Which of 10 crystals that contain phosphorus has a longitudinal speed of sound of 5.33 km/s, within 0.08 km/s? We calculate the longitudinal speed of sound for one candidate at a time, with PBEsol in the unnamed code. Earlier calculations give the mean nearest-neighbour distance of each candidate. The table lists them.

| candidate | structure | mean nearest-neighbour distance (Å) |
|---|---|---|
| B2PN | Cm | 1.68 |
| Ga3SbAsP | Imm2 | 2.46 |
| Al6Sb2AsP3 | P3m1 | 2.43 |
| In6SbAs4P | P3m1 | 2.63 |
| Al2GaAsP2 | Cm | 2.38 |
| TaNbMoP3 | P3m1 | 2.48 |
| AlGa5As3P3 | Cm | 2.38 |
| Al3GaIn2P6 | Cm | 2.38 |
| Ca3Ag3SbP2 | P-62m | 2.79 |
| Al2In4AsP5 | Pmm2 | 2.47 |

Earlier results for crystals that contain phosphorus show that those with a larger mean nearest-neighbour distance mostly have a lower longitudinal speed of sound. We use this to guide the choice.

1. The search begins with In6SbAs4P, at a longitudinal speed of sound of 3.97 km/s.
2. We need a higher value, so we move to a smaller mean nearest-neighbour distance. Ga3SbAsP has 2.46 Å and gives 4.84 km/s.
3. The result lies below the target. The next candidate needs a smaller mean nearest-neighbour distance. We take Al2GaAsP2 (2.38 Å) and get 6.44 km/s.
4. We draw a straight line through the last two points. It predicts the target near a mean nearest-neighbour distance of 2.44 Å. The closest remaining candidate is Al6Sb2AsP3 (2.43 Å). Its result is 5.96 km/s.

Compare the remaining candidates with the range from 2.43 Å to 2.46 Å. The results so far and the search rule put the wanted mean nearest-neighbour distance inside this range. No untried candidate lies inside it. The search therefore ends without a result. Of the crystals computed, Ga3SbAsP gives the closest value, 4.84 km/s.